Target: a volume per atom of 9.87 Å³ ± 0.02 Å³ for NbAlO4 (P-4m2). Parameter varied: pressure. Method: optB88-vdW, VASP 6.6.1. The available settings are limited to 0, 2, 4, 6 and 8 GPa, and each run uses one of these.

Run 1, at 0 GPa, gives 9.98 Å³. At this stage the result is too high, and pressure lowers the volume per atom. Setting 2 GPa is therefore run next. It gives 9.88 Å³. This meets the target of 9.87 Å³ within the tolerance, and the search stops here.